Task: among 13 crystals that contain gold, identify one whose density of states near the Fermi level is 1.39 states/eV per atom to within 0.05 states/eV per atom. The density of states near the Fermi level is obtained with PW91 calculations in SIESTA, one crystal at a time. All structures were first relaxed using PBE.

The mean atomic mass, already known for each candidate, is listed below.

| candidate | structure | mean atomic mass (u) |
|---|---|---|
| ZrMnInAu | P4mm | 114.5 |
| Cu2AuSn | Ama2 | 110.7 |
| V6AuSi | Pm-3 | 66.3 |
| ZnFeNiAu | Pmm2 | 94.2 |
| CuAuSn2 | Imm2 | 124.5 |
| Ag3Au | P6_3/mmc | 130.1 |
| Ni3Au | Fm-3m | 93.3 |
| LaInAu | P-62m | 150.2 |
| La2AgAu4Pb | R-3m | 172.6 |
| Zr4CoAu | I422 | 103.5 |
| Fe2Co3Au3 | Pmmm | 109.9 |
| MnAlAu2 | Heusler | 119.0 |
| CuAgAu2Sn2 | Immm | 133.8 |

We are guided by earlier results for crystals that contain gold: where the mean atomic mass is higher, the density of states near the Fermi level is mostly lower. First, Cu2AuSn: 0.28 states/eV per atom. Below target, so the next candidate has a lower mean atomic mass. This is V6AuSi, at 66.3 u, giving 1.82 states/eV per atom. Above target, so the next candidate has a higher mean atomic mass. This is Ni3Au, at 93.3 u, giving 1.42 states/eV per atom. That matches the target within the tolerance, and the search is complete after three runs.